Calculations with r2SCAN in VASP were used to find the biaxial strain in the (110) plane giving AlGa6InSb8 (F-43m) a density of 5.202 g/cm³, within 0.010 g/cm³. No runs were possible between or beyond the listed settings, which were 0, +1, +2 and +3 %.

A first run at 0 % gave 5.358 g/cm³.

With the value so far too high, the search moved to the side indicated by the physics, because stretching a crystal usually lowers its density. The run at +2 % gave 5.204 g/cm³. This was close enough to 5.202 g/cm³, and the search was closed after two runs.